This search looks for the pressure that gives Cd3Ni4Ge3 (P2/m) a lattice parameter c of 7.235 Å, to within 0.020 Å. Each run is a PBEsol calculation in GPAW 26.7.0. Runs can be made at 0, 5, 10, 15 and 20 GPa only.

A first calculation at 0 GPa yields 7.424 Å. So far the value was too high. The search moved to 10 GPa because pressure usually shortens the lattice parameters. This run gave 7.227 Å. This is close enough to the target. The search took two runs in all. Between the runs, an interpolation puts exactly 7.235 Å at about 9.59 GPa.